Screening of crystals of space group Pm that contain arsenic for a target maximum atomic spin moment

Among 10 crystals of space group Pm that contain arsenic, which one reaches a maximum atomic spin moment of 3.84 μB within 0.10 μB? PBE calculations in VASP 6.6.1 test one candidate at a time. Earlier calculations give the volume per atom of each candidate:

\begin{tabular}{lr}
\hline
candidate & volume per atom (Å³) \\
\hline
Li3Ni11As7 & 13.4 \\
Fe3Co3AsP2 & 11.4 \\
Lu2Cr12As7 & 15.0 \\
Fe3Ir3AsP2 & 13.3 \\
Mg3Co11As6P & 13.1 \\
Mn2CoRhAs2 & 13.9 \\
La2Mn3Cu9As7 & 16.4 \\
MnCr11AsP6 & 12.1 \\
Fe3Rh3AsP2 & 13.0 \\
MnCr11As7 & 14.0 \\
\hline
\end{tabular}

Earlier results for crystals of space group Pm that contain arsenic show that those with a larger volume per atom mostly have a larger maximum atomic spin moment. This guides the choice among the candidates.

First comes MnCr11As7. Its maximum atomic spin moment is 2.82 μB.

The value is too low. With a larger volume per atom of 15.0 Å³, Lu2Cr12As7 is next and gives 2.82 μB.

The result is too low. A crystal with a larger volume per atom follows, La2Mn3Cu9As7 at 16.4 Å³, and gives 3.85 μB.

Its result meets the target of 3.84 μB within the tolerance, and the search among the crystals ends.